**Searching crystals of space group Pm for a wanted band gap**

Which of 13 crystals of space group Pm has a band gap of 2.70 eV, within 0.20 eV? To answer this, we run optB88-vdW calculations in VASP, one candidate at a time. We first relax all structures with PBEsol and then carry out the calculations on them.

Before the search, we collect the known mean atomic mass of every candidate in a table.

```json
[
  {"candidate": "Ge2SiN4", "mean atomic mass (u)": 32.77},
  {"candidate": "Ba3PbS4O12", "mean atomic mass (u)": 46.97},
  {"candidate": "Al3In5Sb6AsP", "mean atomic mass (u)": 93.22},
  {"candidate": "TaNbBi2O8", "mean atomic mass (u)": 68.32},
  {"candidate": "BaPb3S4O12", "mean atomic mass (u)": 53.96},
  {"candidate": "Zr3HfSi4", "mean atomic mass (u)": 70.56},
  {"candidate": "Y2Al3Ga3N8", "mean atomic mass (u)": 36.25},
  {"candidate": "TaNbAs2O8", "mean atomic mass (u)": 45.97},
  {"candidate": "Al3In5Sb6P2", "mean atomic mass (u)": 90.47},
  {"candidate": "Hg4Te2SeS", "mean atomic mass (u)": 146.07},
  {"candidate": "Al3Ga3In2N8", "mean atomic mass (u)": 39.49},
  {"candidate": "Ni3MoSi2Ge2", "mean atomic mass (u)": 59.18},
  {"candidate": "MnFe2Ni6Pd3", "mean atomic mass (u)": 69.84}
]
```

Earlier results show a trend for crystals of space group Pm. When their mean atomic mass is higher, their band gap is mostly smaller, so I let this guide the choice.

The first candidate is Zr3HfSi4, and its band gap is 0.00 eV. With the result below the target, we turn to a lower mean atomic mass. The candidate Y2Al3Ga3N8 has a mean atomic mass of 36.25 u and gives 2.37 eV. To raise the result, we look for a crystal with a lower mean atomic mass. Ge2SiN4, at 32.77 u, gives 2.72 eV. This matches 2.70 eV within the tolerance, so the search ends here after three runs.